# Target effective electron mass among crystals that contain oxygen

The aim is to find, among 12 crystals that contain oxygen, one with an effective electron mass of 0.75 mₑ (tolerance 0.08 mₑ). Candidates are calculated one by one using PBE in the unnamed code. Earlier calculations give the following values of minimum direct gap for the candidates:

| candidate | minimum direct gap (eV) |
|---|---|
| La2ScAlO6 (P4/mmm) | 3.0 |
| ZrTiSn2O6 (Pmm2) | 1.7 |
| La2Hf2O7 (Fd-3m) | 4.3 |
| LaTaPb2O6 (Amm2) | 2.9 |
| Ta2NbSbO10 (Amm2) | 2.9 |
| ScAlGa2O6 (R3) | 3.8 |
| SrSn2PbO6 (I-42m) | 1.7 |
| Ba2SrZr3O9 (Cmmm) | 3.5 |
| LiHf2BiO6 (P4/mmm) | 2.5 |
| YMgScO4 (Aem2) | 3.6 |
| ScAl3O6 (R3) | 5.2 |
| ZrTiO4 (P2/c) | 2.8 |

Earlier results for crystals that contain oxygen show that those with a larger minimum direct gap mostly have a larger effective electron mass, and this guided the choice of candidates.

1. A first calculation for YMgScO4 returns 1.13 mₑ.
2. The value is above the target, so La2ScAlO6 is chosen for its smaller minimum direct gap of 3.0 eV. Its result is 0.68 mₑ.

The result lies within the tolerance, which makes this the crystal being looked for.